# Searching crystals that contain manganese for a target mean nearest-neighbour distance

This page records a search among 10 crystals that contain manganese for a mean nearest-neighbour distance of 3.044 Å (tolerance 0.030 Å). Calculations were done one by one with CHGNet 0.3.0 in the chgnet package.

This table gives the mean atomic mass of each candidate, known before the search.

```
candidate           mean atomic mass (u)
Sr2MnSnO6 (P-3m1)                   44.5
MnZnF4 (P4/mmm)                     32.7
MnAu2 (I4/mmm)                     149.6
CaMnF4 (I4/mcm)                     28.5
MnFe3Ni4 (P2/m)                     57.2
Ca2NbMnO6 (P4/mmm)                  32.4
MnZn (CsCl type)                    60.2
MnCoS2 (R-3m)                       44.5
Y3MnB7 (Cmcm)                       36.1
BaMnSb2 (I4/mmm)                   108.9
```

The choice follows a trend seen earlier among crystals that contain manganese, where a higher mean atomic mass mostly goes with a larger mean nearest-neighbour distance. I started with MnZnF4, which gives 2.232 Å. Since the result is below the target, I picked BaMnSb2, with a higher mean atomic mass of 108.9 u. Its result is 3.064 Å. This crystal is the match, and the search is finished after two runs.